## Adjusting biaxial strain in its plane to reach a chosen film height in Mg2Cd2I5Cl3 (single layer)

Goal: a film height of 3.51 Å (tolerance 0.01 Å) for Mg2Cd2I5Cl3 (single layer), by adjusting the biaxial strain in its plane. Method: MACE-MPA-0 in MACE. Only the settings 0, +1, +2 and +4 % are open to me for calculations.

At 0 %, the first result was 3.58 Å.

I started at the end of the available range and got a value that was too high. That leaves only the settings on one side, and I continued with +1 %, which gave 3.54 Å.

The linear estimate from the two latest runs is +1.8 %. Taking the nearest setting, +2 %, I obtained 3.51 Å.

The result lies within the tolerance of the target, so no further runs are needed.